## Screening of cadmium-doped crystals for a target substitution energy

Among 15 cadmium-doped crystals, one with a substitution energy of 2.1 eV, within 0.1 eV, was sought. The substitution energy was calculated for one candidate at a time with the unnamed code at the r2SCAN level. Values of change in volume per atom from earlier calculations are collected below for all candidates.

| candidate | crystal structure | defect | change in volume (%) |
|---|---|---|---|
| TiAl5Ru6 | Cmmm | Cd-doped, cell of 36 atoms | 1.28 |
| Mg2ZnO3 | P-3m1 | Cd-doped, cell of 36 atoms | 2.23 |
| Sc2AlInO6 | R3 | Cd-doped, cell of 40 atoms | 3.29 |
| In | I4/mmm | Cd-doped, cell of 27 atoms | -0.55 |
| Pd2Si | Pnma | Cd-doped, cell of 24 atoms | 2.21 |
| Ni4CuAuSn2 | R-3m | Cd-doped, cell of 32 atoms | -0.15 |
| CoTe2 | Pnnm | Cd-doped, cell of 24 atoms | 5.36 |
| ZnSnAs2 | I-42d | Cd-doped, cell of 32 atoms | 1.48 |
| Th3In5 | Cmcm | Cd-doped, cell of 32 atoms | -0.13 |
| GaInSb2 | P3m1 | Cd-doped, cell of 36 atoms | -0.64 |
| GaIn3AsP3 | Cm | Cd-doped, cell of 32 atoms | -0.18 |
| ThIr | Cmcm | Cd-doped, cell of 24 atoms | 1.95 |
| TiZnO3 | R-3 | Cd-doped, cell of 40 atoms | 1.86 |
| AlAs | NiAs type | Cd-doped, cell of 48 atoms | 1.24 |
| Sc2GaInO6 | R3 | Cd-doped, cell of 40 atoms | 2.48 |

For cadmium-doped crystals, it was found earlier that the substitution energy is mostly higher where the change in volume per atom is larger. This trend is used in selecting candidates. The search was started with Cd-doped ZnSnAs2. Its substitution energy was found to be 0.4 eV. Since the last result was too low, a candidate with a larger change in volume per atom was taken. For Cd-doped Sc2AlInO6 (3.29 %), 7.1 eV was obtained. A linear estimate from the last two results indicated a change in volume per atom of about 1.94 %. The nearest remaining candidate, Cd-doped ThIr (1.95 %), yielded 2.1 eV. The target of 2.1 eV is thus met within the tolerance, and the search is concluded after three runs.